# Finding the strain along [100] under uniaxial stress that gives ZnBeS2 (P-4m2) a chosen minimum direct gap

This section records a search for the strain along [100] under uniaxial stress at which the minimum direct gap of ZnBeS2 (P-4m2) equals 2.807 eV to within 0.020 eV. All runs used LDA in GPAW 26.7.0. I can only run the calculation at the following settings: -3.6, -2.4, -1.2 and 0 %.

I started at 0 %, which gives 2.946 eV. At the extreme setting used first, the result was too high. I therefore turned to the remaining side and ran −2.4 %, which gives 2.847 eV. Drawing a straight line through the last two points puts the target at about −3.4 %. At −3.6 %, the closest available setting, the result is 2.771 eV. Neither −3.6 % nor −2.4 % gives a result within the tolerance, although 2.807 eV lies between the two, and no setting lies between them. I report −3.6 % as the closest, at 2.771 eV. A straight line through both results meets 2.807 eV at about −3.0 %.